Here the question is which of 11 crystals of two elements reaches a density of 10.650 g/cm³, within 0.300 g/cm³. The candidates are calculated with PW91 in GPAW, one at a time. The following table lists the candidates together with their mean atomic mass, which is already known.

```
candidate    structure  mean atomic mass (u)
Li3Pd           I4/mmm                 31.81
Ni7Si4           P-6m2                 47.56
Li3In           I4/mmm                 33.91
K3Ba             Fm-3m                 63.66
FeTe2             Pnnm                103.68
WMo          CsCl type                139.90
BaSe         rock salt                108.15
LiAu         CsCl type                101.95
GaSb          wurtzite                 95.74
BAs        zinc blende                 42.87
NbBi            I4_1md                150.94
```

The choice is guided by earlier results for crystals of two elements. In these, a higher mean atomic mass mostly comes with a higher density.

The first candidate is Li3In, with a density of 3.030 g/cm³.

As the value falls short of the target, a crystal with a higher mean atomic mass is chosen next. This is BaSe, at 108.15 u, and the result is 4.860 g/cm³.

Below the target: a higher mean atomic mass is needed, and NbBi, at 150.94 u, gives 10.787 g/cm³.

This crystal therefore meets the target, and the search stops after three runs.